## Screening crystals of space group P4/mmm by Young's modulus

Of 12 crystals of space group P4/mmm, one is sought whose Young's modulus is 37.4 GPa, within 8.0 GPa. Runs use SevenNet-l3i5 in SevenNet 0.13.0, one candidate after another.

The table lists the formation energy for each candidate, taken from earlier calculations.

| candidate | formation energy (eV/atom) |
|---|---|
| NaYGe2O6 | -2.07 |
| Mn6GaAuC2 | -0.12 |
| NaYSn2O6 | -1.98 |
| Mg4Te2SeS | -0.98 |
| Ba3ZrSn2O9 | -2.54 |
| Hg4Te2SeS | 0.01 |
| NaYPb2O6 | -1.44 |
| Ba2NbBiO6 | -2.30 |
| BaSr5GaBiO2 | -1.42 |
| Ca2ZrHfO6 | -3.15 |
| BaSr2Hf3O9 | -3.37 |
| Ba2TaSnO6 | -2.54 |

Among crystals of space group P4/mmm, a higher formation energy has mostly gone with a lower Young's modulus in earlier results. The search uses this as a guide, within crystals of space group P4/mmm. Starting with NaYGe2O6, the result is 254.8 GPa. Since the value is too high, Hg4Te2SeS is chosen for its higher formation energy of 0.01 eV/atom. Its result is 37.6 GPa. This is the crystal that was looked for, so the search ends here.